The aim is a density of 11.040 g/cm³ for HfTa2V2C5 (Immm), within 0.030 g/cm³, by changing the biaxial strain in the (010) plane. Each setting was calculated with PBEsol, using GPAW. Keep in mind that we can only run the calculations at -1.6, -0.8, 0, +0.8 and +1.6 %, so the answer has to be one of those settings.

A first run at -0.8 % gives 11.346 g/cm³. The current result is too high, and stretching a crystal usually lowers its density. Putting those two together, the next setting to try was 0 %. It gave 11.196 g/cm³. A straight line through the last two runs reaches the target at about +0.83 %. The nearest setting available is +0.8 %, which gives 11.050 g/cm³. That is close enough to 11.040 g/cm³, so no further runs were needed.

Here are the same runs again as a table, in the order they were done.

| strain (%) | density (g/cm³) |
|---|---|
| -0.8 | 11.346 |
| 0 | 11.196 |
| 0.8 | 11.050 |